The strain along [110] under uniaxial stress required for a target static permittivity in Ca2SiO4 (I4/mmm)

To locate the strain along [110] under uniaxial stress that brings the static permittivity of Ca2SiO4 (I4/mmm) to 17.41 (tolerance 0.08), we carried out a series of PBEsol calculations with VASP. Calculations are available only at the following settings: 0, +0.8, +1.6 and +2.4 %.

The search started at 0 % with a result of 15.68. The first run used the extreme setting and returned a value that was too low. This left settings on a single side of it, of which +1.6 % was tried next. The result was 16.68. Drawing a straight line through the two most recent runs gives an estimate of about +2.77 %. The nearest setting available is +2.4 %, which yields 17.36. This lies within the tolerance of the target value, and the search therefore stops here.

The calculations described above are listed in the following table in the order in which they were performed.

| strain (%) | static relative permittivity |
|---|---|
| 0 | 15.68 |
| 1.6 | 16.68 |
| 2.4 | 17.36 |